### The volume per atom of Cd4SeS3 (R3m) versus the biaxial strain in the (0001) plane, and where it meets the target

The question is at which biaxial strain in the (0001) plane the volume per atom of Cd4SeS3 (R3m) reaches 27.51 Å³, within 0.06 Å³. I answered it with calculations using PBE in VASP. The available runs are at -1, 0, +1 and +2 %, and computing at any other setting was not possible.

First try: 0 %, which gives 26.99 Å³. The value so far is too low. Since stretching a crystal usually gives it more volume, the next setting to try is +2 %, which gave 27.62 Å³.

With the target bracketed by 0 % and +2 %, a run at +1 % follows, giving 27.30 Å³. No setting hits the target. The target of 27.51 Å³ lies between the results for +1 % and +2 %, two neighbouring settings, but neither is within tolerance. The closest is +2 % at 27.62 Å³, and a straight line between the two results reaches the target at about +1.7 %.